Using PBEsol in VASP, I looked for the pressure at which the c-axis Drude plasma energy of TaPbSe2 (P-6m2) equals 2.284 eV to within 0.006 eV. I could only run the calculations at 0, 1, 2, 3 and 4 GPa, so the answer has to come from those settings.

I began with 2 GPa, which gives 2.341 eV. The value is above the target. With only one point I cannot yet tell the direction, so my second run is at 3 GPa, giving 2.311 eV. Drawing a straight line through the last two results, I expect the target near 3.9 GPa. I ran the closest available setting, 4 GPa, and got 2.283 eV. At 4 GPa, the result of 2.283 eV is close enough to 2.284 eV. It took three runs.